## Screening crystals that contain zinc for a target band gap

I ask which of 15 crystals that contain zinc has a band gap of 0.53 eV, within 0.10 eV, and calculate the band gap for one candidate at a time with PBEsol in GPAW 26.7.0. The structures used here had been relaxed beforehand with r2SCAN, not with the method of the calculations themselves.

The table below gives the known mean atomic mass of all candidates.

\begin{tabular}{lr}
\hline
candidate & mean atomic mass (u) \\
\hline
ZnBeSe2 (P-4m2) & 58 \\
ZnBe2Cl6 (C222) & 33 \\
ZnSnAs2 (I-42d) & 83 \\
Zn3Ga3SbAs2S3 (Cm) & 64 \\
MgZnO2 (P3m1) & 30 \\
Mg3ZnBe2Cd2S8 (P2) & 40 \\
Mg2Zn3O5 (Imm2) & 32 \\
ZnAlSbTe (R3m) & 85 \\
Zn2SeS (C2/m) & 60 \\
ZnSe (rock salt) & 72 \\
MgZnHgTe3 (Imm2) & 112 \\
Mg2ZnCd3Se6 (P2/m) & 77 \\
Mg3ZnTe4 (Cmmm) & 81 \\
ZnSnN2 (P3m1) & 53 \\
Mg3Zn3Cd2S8 (Cmm2) & 47 \\
\hline
\end{tabular}

Among crystals that contain zinc, a higher mean atomic mass has mostly gone with a smaller band gap in earlier results. I let this guide which candidate to try.

Mg3ZnBe2Cd2S8 comes first and gives 2.47 eV.

That is too high, so I turn to a crystal with a higher mean atomic mass: Mg2ZnCd3Se6, whose mean atomic mass is 77 u. It gives 0.00 eV.

On a straight line through the last two results the target lies at a mean atomic mass of about 69 u, so I go to ZnSe, which comes nearest among the rest at 72 u. It yields 0.00 eV.

To bring the value up I take Zn3Ga3SbAs2S3, whose mean atomic mass of 64 u is lower. It yields 0.56 eV.

This crystal fits 0.53 eV, and it ends the search after four runs.